Searching among crystals that contain aluminium for a given minimum direct gap

The task: find which of 9 crystals that contain aluminium reaches a minimum direct gap of 1.763 eV, within 0.100 eV, calculating one candidate at a time with HSE06@PBE in GPAW. These calculations use structures previously relaxed with r2SCAN. For all candidates the mean atomic mass is known beforehand:

| candidate | structure | mean atomic mass (u) |
|---|---|---|
| Al6GaSbAs6 | Cm | 57.4 |
| Al3SbAsP | P3m1 | 51.4 |
| CsRbAl2Cl6 | F-43m | 48.5 |
| YAl2BiO6 | P-3m1 | 44.8 |
| AlIn3N4 | Pc | 53.4 |
| Al5GaN6 | Amm2 | 24.1 |
| SrHfAl2O6 | R32 | 41.6 |
| AlAs | zinc blende | 51.0 |
| MgHfAl2O6 | P4/mmm | 35.3 |

The choice is guided by earlier results for crystals that contain aluminium: where the mean atomic mass is higher, values of minimum direct gap are mostly lower.

For AlAs, the first candidate, the minimum direct gap is 2.795 eV. The value is too high, so Al6GaSbAs6 is tried next for its higher mean atomic mass of 57.4 u. It gives 1.724 eV. This is the crystal that was looked for, and the search ends.